Among 10 crystals of space group C2/m, is there one whose density comes to 19.422 g/cm³, within 0.200 g/cm³? The density of each candidate is worked out in turn, using PBE in VASP. The mean atomic mass of each candidate is already known, and is listed below.

```
candidate,mean atomic mass (u)
Ba4TaGaO8,66.28
CrPtO2,69.77
ZnGeO3,37.20
AuPd2Pt12,183.38
Fe2Co2Ni,57.65
ZrHfGe2O8,45.25
V2CoNiSi8,37.02
ZrHf2WC4,85.01
Hf2SiGeO8,48.81
Zr4Hf3N7,71.32
```

For crystals of space group C2/m, past results indicate that the mean atomic mass and the density tend to rise together. A higher mean atomic mass therefore points to a higher density, which informs the next choice.

We start with ZrHfGe2O8, which gives 6.611 g/cm³.

The result falls short, pointing to a crystal with a higher mean atomic mass. We take AuPd2Pt12, at 183.38 u, and obtain 19.408 g/cm³.

With that result, the search has found its crystal, after two runs.